# Finding a target band gap among crystals that contain nitrogen

The task is to find, among 12 crystals that contain nitrogen, a crystal with a band gap of 2.9 eV, within 0.1 eV. We calculate the band gap for one candidate after another, with G0W0@PBEsol in VASP 6.6.1. The crystal structures used here had been relaxed beforehand with PBE.

Below, the candidates are listed with their mean atomic mass, which we know beforehand.

| candidate | structure | mean atomic mass (u) |
|---|---|---|
| KLiTiN2 | P-4m2 | 24.4 |
| ScInN2 | P4/nmm | 46.9 |
| YScAlInN4 | P2/m | 41.5 |
| InAlN2 | P3m1 | 42.5 |
| AlB5N6 | R3 | 13.8 |
| Y3Sc2InN6 | P3m1 | 46.3 |
| NbNO | I4_1md | 41.0 |
| AlGaBN3 | P3m1 | 24.9 |
| B4P3N | P-43m | 18.8 |
| GaAlN2 | P-6m2 | 31.2 |
| AlIn3N4 | P3m1 | 53.4 |
| Y2ScAlN4 | P2/m | 38.2 |

Earlier results for crystals that contain nitrogen show that those with a higher mean atomic mass mostly have a smaller band gap. We use this to guide the choice of candidates. We start the search with AlGaBN3 and obtain 4.2 eV. The result is above the target. We therefore choose a candidate with a higher mean atomic mass, namely GaAlN2 at 31.2 u, and obtain 2.9 eV. The result lies within the tolerance, which makes this the crystal sought. No further candidates need to be checked.